Goal of this search: a uniaxial stress of -1.12 GPa for Zn2GaAgSe4 (I-42m), with a tolerance of 0.20 GPa. The setting varied is strain along [110] under uniaxial stress. Calculations use r2SCAN in the unnamed plane-wave code. Only a limited set of settings is available. It consists of -2.4, -1.2, +1.2 and +2.4 %.

The search begins at +2.4 %, with a result of 1.55 GPa. Here the result is too high. It is known that more stretching needs more tensile stress. Following this, we try +1.2 %. It yields 0.79 GPa.

Still short of the target. Going further, to -1.2 %, gives -0.81 GPa. Right direction, too short a step. We go on to -2.4 % and get -1.65 GPa. So no available setting works. The neighbours -2.4 % and -1.2 % bracket -1.12 GPa, but both results fall outside the tolerance. -1.2 % is closest, with -0.81 GPa. A straight line through the two results meets the target at roughly -1.6 %.